There are 10 crystals that contain lanthanum to choose from. We want one whose elastic constant C12 is 56.1 GPa, within 3.0 GPa, and we calculate one candidate at a time with PBEsol in VASP.

Earlier calculations provide a useful starting point. The table lists the formation energy of every candidate.

| candidate | formation energy (eV/atom) |
|---|---|
| NaLaZr2O6 (P4/mmm) | -3.2509 |
| LaCuSb2 (P4/nmm) | -0.7581 |
| LaCu5 (P6/mmm) | -0.1326 |
| CsLaTa2O6 (Fm-3m) | -2.7544 |
| LaAl2BiO6 (Fm-3m) | -2.8049 |
| LaAuSb2 (P4/nmm) | -0.8081 |
| La3Mg (Cu3Au type) | -0.0241 |
| LaTlS2 (R-3m) | -1.5025 |
| La2SnPbO6 (R-3) | -2.4660 |
| LaAgSb2 (P4/nmm) | -0.7774 |

Among crystals that contain lanthanum, a higher formation energy has mostly gone with a lower elastic constant C12 in earlier results. This helps us decide which candidate to try.

1. First in line is La3Mg. The calculated elastic constant C12 is 23.3 GPa.
2. The result falls short of the target. So we look for a lower formation energy and take LaAuSb2, with -0.8081 eV/atom. Its result is 54.4 GPa.

We are now within the tolerance, so this is the crystal the search was meant to find.